I want to know at which biaxial strain in its plane the film height of HgSiSeC (single layer) comes to 3.248 Å, within 0.007 Å. To find out, I run PBE calculations in VASP. I can only run the calculation at the following settings: 0, +1.5, +3 and +6 %.

I begin at +6 %, which gives 3.145 Å. My first run used a setting at the end of the range, and its value came out too low. Only settings on one side remain, so I try +1.5 % next, which gives 3.245 Å. This is within the tolerance, so the search ends here.